# Search for the isotropic strain that yields a target shortest interatomic distance in Zr (hcp)

The isotropic strain required for the shortest interatomic distance of Zr (hcp) to reach 3.185 Å, within a tolerance of 0.005 Å, is located by a series of r2SCAN runs in the unnamed plane-wave code. Calculations were restricted to -3, -2.5, -2, -1.5, -1, -0.5 and 0 %.

A value of 3.108 Å results from the initial calculation at -2.5 %. Because stretching the lattice lengthens the bonds and the current value was too low, -1 % was chosen for the next run, giving 3.156 Å.

A linear estimate from the last two runs places the target near -0.09 %, so the closest available setting, 0 %, is used next and yields 3.187 Å. This result is within the tolerance, so the search was concluded.